Question: which of 8 films that contain selenium has an ionisation energy of 4.871 eV, within 0.040 eV? The ionisation energy is calculated with PBE in VASP, one candidate at a time.

The mean nearest-neighbour distance of each candidate is known from earlier calculations. The table lists them.

```
candidate         crystal structure    film  mean nearest-neighbour distance (Å)
Cd2SeS(100)                  Pmn2_1   8.6 Å                               2.5467
MgZnSeS(11-20)                 P3m1  16.1 Å                               2.4130
BiSb3Te3Se3(010)                 Cm   4.2 Å                               2.6814
RuTeSe(100)                  Pmn2_1   9.9 Å                               2.4779
InAuTeSe(11-20)                 R3m   4.5 Å                               2.6074
TlBiSe2(11-20)                 R-3m   4.3 Å                               2.8204
Zn5SeS4(11-20)                  R3m   7.8 Å                               2.3127
Cd3TeSeS(11-20)                P3m1   6.6 Å                               2.6090
```

For films that contain selenium, earlier results indicate that the ionisation energy is mostly lower where the mean nearest-neighbour distance is larger. The search uses this to decide which candidate to try. The first candidate is InAuTeSe(11-20). Its ionisation energy is 5.604 eV. That is too high. So the next candidate has a larger mean nearest-neighbour distance: TlBiSe2(11-20), with 2.8204 Å. It gives 4.906 eV. This is the crystal searched for. The search ends.